At what biaxial strain in the (001) plane would the volume per atom of ZrHfTa2Se8 (P2/m) reach 24.82 Å³, within 0.08 Å³? Calculations with rev-vdW-DF2 in Quantum ESPRESSO were used to find out. Only a fixed set of settings was available for the simulations: 0, +1.5, +3 and +4.5 %.

Starting at 0 %, the calculation returned 23.27 Å³. The value so far was too low. Since stretching a crystal usually gives it more volume, the next run used +3 %, which gave 24.34 Å³. According to a linear estimate from the last two points, the target lay at about +4.3 %. The run at +4.5 %, the nearest setting, gave 24.87 Å³. This result fell within the tolerance, so no further runs were needed. In all, the search took three runs.